**Setting the effective hole mass of MoSe2 (R3m) by means of strain along [0001] under uniaxial stress**

The target is an effective hole mass of 0.88 mₑ for MoSe2 (R3m), with a tolerance of 0.01 mₑ. The setting varied is the strain along [0001] under uniaxial stress. Each run uses r2SCAN+D3(BJ) in VASP. Calculations are available only at -2, -1, 0, +1 and +2 %.

At 0 %, the first run gives 0.90 mₑ. The target is lower than this. To learn which way to go, a second run is made at +1 %. It yields 0.93 mₑ. The last two runs define a straight line. It meets the target at about −0.7 %. The next run is at −1 %, the nearest available setting, and gives 0.85 mₑ. The target is 0.88 mₑ. It lies between the results of −1 % and 0 %, which are next to each other. Neither is close enough. The best available setting is 0 %, giving 0.90 mₑ. Interpolating between the two gives about −0.4 %.